### Finding the shear strain between [0001] and [11-20] that gives NaLiNb2O6 (R3) a chosen mean nearest-neighbour distance

We want to know at which shear strain between [0001] and [11-20] the mean nearest-neighbour distance of NaLiNb2O6 (R3) reaches 1.963 Å, within 0.001 Å. We answer this with PBE calculations in VASP. Runs are available at 0, +1.5, +3 and +4.5 % and at no other settings.

At 0 %, the starting point, the calculation yields 1.972 Å. With the first run at a limit of the range and its value too high, the remaining choices all lie on one side. The run at +1.5 % yields 1.968 Å. At +3 %, the available setting closest to the linear estimate of +3.4 % from the last two runs, the result is 1.965 Å. A straight line through the last two runs reaches the target at about +4.0 %. The nearest available setting is +4.5 %, which gives 1.963 Å. The result is close enough to the target of 1.963 Å, and no further runs are needed.